### Finding the pressure that sets the change in volume per atom of Si3Ge2Sn3C4 (P3m1)

Goal: find the pressure that gives Si3Ge2Sn3C4 (P3m1) a change in volume per atom of −3.5 %, to within 0.2 %. Each run is an rVV10 calculation in the unnamed plane-wave code. We can only run the calculations at 1, 2, 3 and 4 GPa.

First run: 2 GPa, giving −2.5 %. That is too high. We need a second point to see the trend and choose 4 GPa. The result is −4.6 %. A linear estimate from the last two runs points to about 3.0 GPa. We run the nearest setting, 3 GPa, and get −3.6 %. That matches −3.5 % within the tolerance, and the search is done.

The table below lists all runs in the order they were made.

```
pressure (GPa),change in volume (%)
2,-2.5
4,-4.6
3,-3.6
```